The goal is to find, among 12 crystals that contain silicon, one with a minimum direct gap of 4.4 eV to within 0.2 eV. We compute the minimum direct gap candidate by candidate, using LAK in VASP 6.6.1. Just so it's clear where the structures come from, they had been relaxed with r2SCAN beforehand, not with the method used for these values. What we have to start with is the mean atomic mass of each one:

| candidate | mean atomic mass (u) |
|---|---|
| SiGeSn2 (P-4m2) | 84.53 |
| HfSi2GeO8 (Pm) | 36.27 |
| Na2HgSiO4 (C222_1) | 42.33 |
| Ge2SiN4 (I-42d) | 32.77 |
| Na2ZnSiO4 (C222_1) | 25.43 |
| SiO2 (P6_422) | 20.03 |
| Si2GeC (I-42d) | 35.20 |
| Si5GeP8 (Cc) | 32.92 |
| Na2CdSiO4 (C222_1) | 31.31 |
| Na2MgSiO4 (C222_1) | 20.30 |
| SiO2 (rutile) | 20.03 |
| Si7SnC8 (R3m) | 25.71 |

We can lean on earlier results here. For crystals that contain silicon, a higher mean atomic mass mostly comes with a smaller minimum direct gap. We start with Si5GeP8, whose minimum direct gap comes out as 1.1 eV. The result lies below the target. The next candidate therefore has a lower mean atomic mass, namely SiO2 (P6_422) at 20.03 u, and gives 6.2 eV. A straight line through the last two results puts the target at a mean atomic mass of about 24.58 u. Of the candidates left, Na2ZnSiO4 is nearest, at 25.43 u, and gives 4.0 eV. Below the target. Next is Na2MgSiO4, whose mean atomic mass is lower at 20.30 u, giving 4.4 eV. That matches 4.4 eV, so the search ends here after four runs.